Looking among crystals with the cubic Laves structure for one with a given maximum zone-centre phonon frequency without LO shift

The question is which of 11 crystals with the cubic Laves structure has a maximum zone-centre phonon frequency without LO shift of 151 cm⁻¹, within 9 cm⁻¹. The maximum zone-centre phonon frequency without LO shift is calculated for one candidate at a time with SevenNet-0 in SevenNet.

For each candidate, the mean nearest-neighbour distance is known from previous calculations and is shown below.

| candidate | mean nearest-neighbour distance (Å) |
|---|---|
| MgAu2 | 2.91 |
| MgRu2 | 2.73 |
| KSn2 | 3.45 |
| KP2 | 2.88 |
| Au2Pb | 3.03 |
| ZrMn2 | 2.63 |
| Co2Mo | 2.49 |
| GdCd2 | 3.15 |
| ZrCo2 | 2.59 |
| MgCu2 | 2.63 |
| MgZn2 | 2.77 |

Among crystals with the cubic Laves structure, earlier results indicate that a larger mean nearest-neighbour distance usually goes with a lower maximum zone-centre phonon frequency without LO shift. That trend is used to guide the search. The search begins with MgZn2, for which the maximum zone-centre phonon frequency without LO shift is 258 cm⁻¹. The result is too high, so a crystal whose mean nearest-neighbour distance is larger comes next. That is GdCd2 (3.15 Å), which gives 152 cm⁻¹. This crystal fits the requirement, so no further candidates need to be checked.